Picking a crystal by its effective electron mass from crystals of three elements

Which of 9 crystals of three elements has an effective electron mass of 0.12 mₑ, within 0.01 mₑ? The effective electron mass is calculated with LDA in Elk, one candidate at a time. All crystal structures had been relaxed with r2SCAN before these calculations. The candidates and their minimum direct gaps, as obtained in earlier calculations:

```
candidate,structure,minimum direct gap (eV)
TaInPt,half-Heusler,0.9
Al3SbAs2,P3m1,0.5
CdPbSe2,P-4m2,1.0
TaGaPt,half-Heusler,0.9
KInBr2,P-3m1,2.5
ScAl3N4,Pm-3m,1.9
ScAlN2,P4/mmm,0.6
CsK2P,Heusler,1.0
Al3InN4,Pm-3m,3.2
```

Earlier results for crystals of three elements show that those with a larger minimum direct gap mostly have a larger effective electron mass. This guides the choice of candidates.

Starting with TaInPt, the effective electron mass comes out at 0.20 mₑ. The result is above the target. We move to a smaller minimum direct gap and take Al3SbAs2 (0.5 eV), which gives 0.09 mₑ. A straight line through the last two results puts the target at a minimum direct gap of about 0.6 eV. Nearest among the rest is ScAlN2 (0.6 eV), which gives 0.20 mₑ. The search for the target of 0.12 mₑ ends without a result. Based on the results and the guiding rule, the minimum direct gap should be between 0.5 eV and 0.6 eV. None of the untried candidates has a value there. The best result was 0.09 mₑ, for Al3SbAs2.